The goal is a minimum direct gap of 2.69 eV, within 0.20 eV, and the candidates are 15 crystals of two elements. Calculations with r2SCAN0 in VASP are done for one candidate at a time. All calculations used structures that had been relaxed beforehand with PBEsol.

The following table gives the mean atomic mass of every candidate. These values are known beforehand.

```
candidate	mean atomic mass (u)
AlP (wurtzite)	28.98
AlSb (wurtzite)	74.37
AlAs (wurtzite)	50.95
Ge3N4 (Fd-3m)	39.13
ZnS (wurtzite)	48.72
SiGe5 (Imm2)	65.21
AlN (wurtzite)	20.49
BaF2 (fluorite)	58.44
CdSe (wurtzite)	95.69
GeO2 (P3_221)	34.88
HfO2 (P4_2/nmc)	70.16
CdS (zinc blende)	72.23
ZnO (rock salt)	40.69
WO3 (P2_1/c)	57.96
ZrS2 (Pca2_1)	51.78
```

In earlier results for crystals of two elements, the mean atomic mass and the minimum direct gap mostly move in opposite directions, so that a higher mean atomic mass tends to mean a smaller minimum direct gap. The candidates are picked with this in mind. A first calculation for HfO2 gives a minimum direct gap of 7.55 eV. The result is above the target. We therefore move to a crystal with a higher mean atomic mass, namely CdSe (95.69 u), which gives 2.62 eV. This is the crystal the search was looking for.